Which of 8 crystals of space group P4/mbm has a maximum atomic spin moment of 0.56 μB, within 0.06 μB? I calculate the maximum atomic spin moment candidate by candidate with PBEsol in VASP 6.6.1.

The table below lists the volume per atom of each candidate, taken from earlier calculations.

```json
[
  {"candidate": "MnW2B2", "volume per atom (Å³)": 10.411},
  {"candidate": "Nb2MnB2", "volume per atom (Å³)": 11.025},
  {"candidate": "MnMo2B2", "volume per atom (Å³)": 10.356},
  {"candidate": "Gd2MgGe2", "volume per atom (Å³)": 22.222},
  {"candidate": "FeMo2B2", "volume per atom (Å³)": 10.217},
  {"candidate": "Sr2NbRuO6", "volume per atom (Å³)": 12.408},
  {"candidate": "MnCr2B2", "volume per atom (Å³)": 8.541},
  {"candidate": "Pr2InGe2", "volume per atom (Å³)": 23.448}
]
```

I guide the choice by a trend seen in earlier results for crystals of space group P4/mbm: those with a larger volume per atom mostly have a larger maximum atomic spin moment. Run 1: MnW2B2, with a maximum atomic spin moment of 1.77 μB. The value is above the target. I move to MnCr2B2, whose volume per atom is smaller (8.541 Å³), and obtain 0.54 μB. This is the crystal sought. The search is complete.